Task: find which of 10 crystals of three elements has a band gap of 4.87 eV within 0.30 eV, calculating the band gap with HSE03 in the unnamed plane-wave code for one candidate at a time. The geometries come from an earlier relaxation with PBEsol. The table gives the known mean atomic mass for every candidate.

```
candidate         structure  mean atomic mass (u)
Mg3ZnO4                R-3m                  25.3
CdSnTe2                R-3m                 121.6
Sc2InF9                Cmmm                  31.3
LiHO                    R3m                   8.0
PbTiO3     cubic perovskite                  60.6
CsCrF4                P-62m                  43.5
LiRhO2                 R-3m                  35.5
Ti2SeS                P-6m2                  51.7
TaCrN2                   Cm                  65.2
ZnIn2O4              spinel                  51.3
```

In earlier results for crystals of three elements, mean atomic masses and band gaps mostly move in opposite directions, a higher mean atomic mass going with a smaller band gap. This guides the choice.

1. Start with TaCrN2: 0.00 eV.
2. Below the target, so a lower mean atomic mass is needed: LiHO, at 8.0 u, gives 6.45 eV.
3. A linear estimate places the target near a mean atomic mass of 22.0 u. Of the remaining candidates, Mg3ZnO4 (25.3 u) is closest and yields 4.92 eV.

The result meets 4.87 eV within the tolerance, and this crystal is the one looked for.